## Finding the biaxial strain in the (001) plane that gives SnPb4Se5 (I4/mmm) a chosen density

Calculations in VASP 6.6.1 with PBEsol are used here. They should find the biaxial strain in the (001) plane at which SnPb4Se5 (I4/mmm) reaches a density of 7.97 g/cm³, within 0.03 g/cm³. We may pick from -1.2, 0, +1.2 and +2.4 %. No other setting can be run.

The search begins at +1.2 %, with a result of 7.79 g/cm³.

Here the result is too low. It is known that stretching a crystal usually lowers its density. Following this, we try 0 %. It yields 7.96 g/cm³.

This is within the tolerance. The search ends.